# Locating a target formation energy among crystals that contain rubidium

To identify which of 12 crystals that contain rubidium reaches a formation energy of -2.7701 eV/atom, within 0.1000 eV/atom, the candidates are calculated in turn with r2SCAN in the unnamed code. Values of the volume per atom, obtained in earlier calculations, are given for each candidate in the following table.

\begin{tabular}{lr}
\hline
candidate & volume per atom (Å³) \\
\hline
RbCa2Nb3O10 (P4/mmm) & 14.365 \\
RbNbWO6 (Imma) & 15.475 \\
CsRbPb2I6 (Pmn2\_1) & 45.424 \\
RbZnF3 (cubic perovskite) & 13.855 \\
RbK2Nb3O9 (P3m1) & 13.234 \\
RbIn (Fd-3m) & 35.290 \\
Rb2IBrO6 (R3m) & 18.468 \\
RbK2Bi (Heusler) & 40.991 \\
Rb2ZrCl6 (Fm-3m) & 29.619 \\
RbSnI3 (cubic perovskite) & 47.755 \\
Rb2PbO2 (P2\_12\_12\_1) & 24.960 \\
RbBF4 (Cmcm) & 18.008 \\
\hline
\end{tabular}

Earlier results for crystals that contain rubidium indicate that a larger volume per atom mostly comes with a higher formation energy, and the candidates are chosen with this in mind.

As the first candidate, Rb2PbO2 is calculated, and its formation energy comes out as -1.3650 eV/atom. The value lies above the target. The next candidate, RbK2Nb3O9, has a smaller volume per atom (13.234 Å³) and yields -2.7505 eV/atom. The target value of -2.7701 eV/atom is reached with this crystal, after two runs in total.